### Screening films with (110) faces for a chosen ionisation energy

Runs with r2SCAN in the unnamed code are used to find a crystal with an ionisation energy of 4.921 eV, within 0.200 eV. There are 13 films with (110) faces to choose from, and they are calculated one at a time.

For each candidate, the band gap is already known from previous calculations. The table collects these values.

| candidate | crystal structure | film | band gap (eV) |
|---|---|---|---|
| HfSiO4(110) | I4_1/amd | 9.4 Å | 5.07 |
| Li2SiO3(110) | Cmc2_1 | 9.2 Å | 5.04 |
| CuI(110) | zinc blende | 8.4 Å | 2.13 |
| Cd2Ge2As3P(110) | – | 8 Å, P at the surface | 0.89 |
| YSc3InN5(110) | I4mm | 4.6 Å | 1.22 |
| Ga2GeTe(110) | I-42d | 8.4 Å | 0.88 |
| AgGaS2(110) | I-42d | 18.0 Å | 1.90 |
| InAgSe2(110) | I-42d | 8.6 Å | 1.44 |
| V2Cd2O7(110) | C2/m | 16.6 Å | 2.98 |
| Bi2SeO6(110) | Ccce | 5.3 Å | 3.52 |
| SiS2(110) | I-42d | 11.7 Å | 2.82 |
| ThPdSn(110) | half-Heusler | 14.2 Å | 0.16 |
| GaP(110) | zinc blende | 13.6 Å | 1.23 |

The choice of candidates is guided by earlier results. For films with (110) faces, those with a larger band gap mostly have a higher ionisation energy.

InAgSe2(110) is calculated first. It gives 5.896 eV.

The result is too high. So the search turns to a smaller band gap. The choice is Ga2GeTe(110), at 0.88 eV. Its result is 4.851 eV.

This is within the tolerance. This crystal is the one sought.